Which of 8 crystals of three elements has a maximum zone-centre phonon frequency without LO shift of 972.4 cm⁻¹, within 20.0 cm⁻¹? The maximum zone-centre phonon frequency without LO shift is calculated for one candidate at a time, with PBEsol in VASP. For each candidate, earlier calculations provide the bulk modulus. These values are given in the table.

```
candidate,structure,bulk modulus (GPa)
W2MoO9,Cmmm,180.3
ZrZn2Ga,P4/mmm,115.0
Al2In3P5,I-4m2,75.1
Sc3TlB,Pm-3m,81.9
Al5As3P2,I-4m2,78.0
B3Sb2As,Imm2,115.5
GeSn2S3,P-3m1,64.5
IrSbS,P2_13,161.9
```

Among crystals of three elements, a higher bulk modulus mostly goes with a higher maximum zone-centre phonon frequency without LO shift. This follows from earlier results and guides the search.

1. The search begins with Sc3TlB. Its maximum zone-centre phonon frequency without LO shift is 462.9 cm⁻¹.
2. The value falls short of the target. IrSbS, whose bulk modulus is higher at 161.9 GPa, is calculated next. It gives 356.2 cm⁻¹.
3. For IrSbS, the value moved away from the target. The rule of thumb fails here, and the bulk modulus alone does not decide the result. The search continues. Since the value is too low, we move to a higher bulk modulus. The candidate is W2MoO9 (180.3 GPa), which gives 963.9 cm⁻¹.

The value fits the target within the tolerance. The search ends after three runs.